## Si (diamond): choosing the thickness of a hydrogen-capped film with (111) faces to obtain a given band gap

We seek the thickness of a hydrogen-capped film with (111) faces at which Si (diamond) attains a band gap of 0.928 eV, within 0.010 eV, using LDA calculations in CP2K. Calculations are, however, available only at 9.4, 12.6, 15.7 and 18.8 Å, so the answer must be drawn from these settings alone.

Starting at 9.4 Å, one obtains 1.073 eV.

12.6 Å is taken next, because the first run, made at the outermost setting, returned a value that was too high and so left only one direction open. The value at 12.6 Å is 0.928 eV.

As this is within the tolerance of the target, the search is complete, having required two runs in all.